Which of 12 crystals that contain scandium has a band gap of 0.52 eV, within 0.09 eV? The band gap is calculated with PBEsol in Quantum ESPRESSO, one candidate at a time. Earlier calculations give the mean nearest-neighbour distance of each candidate, listed in the table below.

| candidate | structure | mean nearest-neighbour distance (Å) |
|---|---|---|
| ScPb3Se4 | Pm-3m | 2.981 |
| Na2ScAuF6 | Fm-3m | 2.252 |
| ScInNi2 | Heusler | 2.676 |
| YScAl2N4 | Pm | 1.953 |
| Y2Sc3N5 | C2/m | 2.263 |
| YScTa2O8 | P2 | 1.964 |
| Sc3TiRu4 | Im-3m | 2.711 |
| Y4Sc3InN8 | P2/m | 2.309 |
| YScBN3 | I4mm | 1.661 |
| Y2Sc2InN5 | Immm | 2.290 |
| Ba2ScBiO6 | R-3 | 2.232 |
| Sc2AlGaInN5 | Imm2 | 2.133 |

For crystals that contain scandium, the mean nearest-neighbour distance and the band gap mostly move in opposite directions in earlier results, with a larger mean nearest-neighbour distance going with a smaller band gap. The choice below follows this.

As a first candidate, ScPb3Se4 gives 0.00 eV.

Since the result is too low, we pick a crystal with a smaller mean nearest-neighbour distance, namely Sc3TiRu4 (2.711 Å), and get 0.00 eV.

That is too low, so the next candidate should have a smaller mean nearest-neighbour distance: Y4Sc3InN8, with 2.309 Å. It gives 0.34 eV.

A straight line through the last two results puts the target at a mean nearest-neighbour distance of about 2.096 Å. Among the candidates left, Sc2AlGaInN5 comes nearest (2.133 Å), and it gives 1.41 eV.

Taking a straight line through the last two points, the target falls at a mean nearest-neighbour distance of about 2.279 Å. Nearest among the rest is Y2Sc2InN5 at 2.290 Å, giving 0.50 eV.

The search among the candidates therefore ends with this crystal, whose result lies within the tolerance.